For Sc2AsPO8 (I-4m2), we look for the biaxial strain in the (001) plane that brings the mean nearest-neighbour distance to 1.721 Å, allowing a tolerance of 0.001 Å. Each run is a PBEsol calculation in Quantum ESPRESSO 7.5. We are restricted here to a fixed set of settings, namely -1.5, -0.75, 0, +0.75 and +1.5 %.

A first run at 0 % gives a value of 1.717 Å.

The result is too low. Physics helps with the next choice here: stretching a crystal usually moves its atoms apart. Following this, we move to +0.75 %, which gives 1.721 Å.

This is within the tolerance, so the search ends here.